At which thickness of a film with (110) faces does the mean nearest-neighbour distance of Al2Cu (Immm) reach 2.6945 Å, within 0.0010 Å? We answer this with PBE calculations in GPAW 26.7.0. We can only run the calculation at the following settings: 4.5, 6.8, 9 and 11.3 Å.

We begin with 11.3 Å, which gives 2.6698 Å. The first run used a setting at one end of the range, and its value came out too low. That leaves only settings on one side, so the next run uses 6.8 Å, which gives 2.6860 Å. We moved in the right direction, just not far enough. The next run, at 4.5 Å, gives 2.6944 Å. This matches the target of 2.6945 Å within the tolerance, so the search stops after three runs.